There are 12 crystals that contain indium to choose from. We want one with an elastic constant C33 of 291 GPa, give or take 9 GPa. Each candidate is calculated in turn with PET-OMat-S in UPET.

For each candidate, the mean nearest-neighbour distance comes from earlier calculations. They are listed here.

```
candidate   structure  mean nearest-neighbour distance (Å)
Ti2InS3         P-3m1                               2.6098
In2CdSnAs4      I-42m                               2.6708
TiNbInC         P-6m2                               2.3768
InCuO2           R-3m                               1.9355
In6SbAs4P        P3m1                               2.6710
AlInB2N4         P3m1                               1.7020
InNiAu2Sn        P3m1                               2.7402
ScCrInC         P-6m2                               2.3357
In3SbPN          P3m1                               2.4293
GaIn5Sb6         P3m1                               2.8289
In3SbP2         I-4m2                               2.6481
InCuAg2        I4/mmm                               2.8568
```

Earlier results give a useful hint, at least for crystals that contain indium. The mean nearest-neighbour distances and elastic constants C33 mostly move in opposite directions. So a candidate with a larger mean nearest-neighbour distance likely has a lower elastic constant C33.

We start with TiNbInC. The result is 247 GPa. The result is below the target. We turn to a crystal with a smaller mean nearest-neighbour distance: ScCrInC, at 2.3357 Å. Its result is 189 GPa. This goes the wrong way. ScCrInC did not follow the trend, which shows that the mean nearest-neighbour distance alone does not decide. We continue. To bring the value up, we need a smaller mean nearest-neighbour distance. InCuO2 has 1.9355 Å and gives 295 GPa. The result is within the tolerance of the target value. This crystal is the answer.